Screening crystals that contain phosphorus for a wanted effective electron mass

Out of 11 crystals that contain phosphorus, which one has an effective electron mass of 0.8 mₑ, to within 0.1 mₑ? I calculated the candidates one by one with rev-vdW-DF2 in CP2K.

The band gap values below come from earlier calculations, one for each candidate.

| candidate | band gap (eV) |
|---|---|
| BP (wurtzite) | 1.1 |
| B2PN (C2/m) | 0.4 |
| Pd3P2S8 (P-3m1) | 1.3 |
| InP (zinc blende) | 0.3 |
| BaZn2P2 (P-3m1) | 0.4 |
| SiGeP2 (R3m) | 0.8 |
| Ag2PbPI (P3m1) | 0.7 |
| SrZn2P2 (P-3m1) | 0.7 |
| VIn2PO8 (Amm2) | 2.5 |
| LiZnPTeSe3 (P1) | 0.9 |
| Al2In2SbP3 (Amm2) | 0.4 |

To choose the next candidate, it helps that for crystals that contain phosphorus a larger band gap has mostly gone with a larger effective electron mass in earlier results.

For the first calculation I took Pd3P2S8. The result is 1.0 mₑ. Since the result is too high, I moved to a crystal with a smaller band gap, namely LiZnPTeSe3 (0.9 eV), which gives 0.8 mₑ. This crystal matches the target within tolerance, which ends the search.